The question here is which of 14 crystals of space group R3 that contain oxygen has a shear modulus of 55 GPa, to within 2 GPa. We calculate the shear modulus for one candidate at a time with SevenNet-l3i5+D3(BJ) in SevenNet.

Earlier calculations provide the mean nearest-neighbour distance for every candidate, shown here.

```json
[
  {"candidate": "HfZn2PbO6", "mean nearest-neighbour distance (Å)": 2.035},
  {"candidate": "YAl3O6", "mean nearest-neighbour distance (Å)": 1.911},
  {"candidate": "Cu2GeSnO6", "mean nearest-neighbour distance (Å)": 1.958},
  {"candidate": "HfZn2SiO6", "mean nearest-neighbour distance (Å)": 1.872},
  {"candidate": "ScAl3O6", "mean nearest-neighbour distance (Å)": 1.889},
  {"candidate": "LaSc2AlO6", "mean nearest-neighbour distance (Å)": 2.004},
  {"candidate": "Sc3SbO6", "mean nearest-neighbour distance (Å)": 2.094},
  {"candidate": "ScGa2InO6", "mean nearest-neighbour distance (Å)": 1.978},
  {"candidate": "Cd2GeSnO6", "mean nearest-neighbour distance (Å)": 1.999},
  {"candidate": "Y2AlGa3In2O12", "mean nearest-neighbour distance (Å)": 2.029},
  {"candidate": "HfZn2GeO6", "mean nearest-neighbour distance (Å)": 1.949},
  {"candidate": "Y3SbO6", "mean nearest-neighbour distance (Å)": 2.232},
  {"candidate": "HfZn2SnO6", "mean nearest-neighbour distance (Å)": 2.014},
  {"candidate": "LaYScAlO6", "mean nearest-neighbour distance (Å)": 2.026}
]
```

Among crystals of space group R3 that contain oxygen, a larger mean nearest-neighbour distance has mostly gone with a lower shear modulus in earlier results. We use this to choose the next candidate.

The search begins with HfZn2SnO6, giving 71 GPa. Too high, then, so we look for a larger mean nearest-neighbour distance and pick Sc3SbO6 (2.094 Å). The result is 54 GPa. The result meets the target of 55 GPa, so this is the crystal we wanted.